**Finding a crystal with the right effective electron mass among crystals of space group P3m1 that contain oxygen**

Which of these 9 crystals of space group P3m1 that contain oxygen has an effective electron mass of 1.6 mₑ? We accept anything within 0.1 mₑ and check candidates one by one with PBE calculations in VASP. We start from what earlier calculations tell us about the band gap of each candidate:

```
candidate,band gap (eV)
ScInO3,2.00
BaTi3Pb2O9,2.57
WMoTeO9,1.33
SnC3O8,1.28
SrLiLaSn3O9,1.02
ScBiO3,1.30
LaYSc2O6,3.52
LaScAl2O6,2.89
La5YO9,3.80
```

To choose the next candidate, we lean on earlier results for crystals of space group P3m1 that contain oxygen, which show that those with a larger band gap mostly have a larger effective electron mass.

1. Our first choice is WMoTeO9, and we get 0.6 mₑ.
2. This is below the target. The next crystal is BaTi3Pb2O9, whose band gap of 2.57 eV is larger. It gives 1.6 mₑ.

This is the crystal we were looking for, so the search ends here.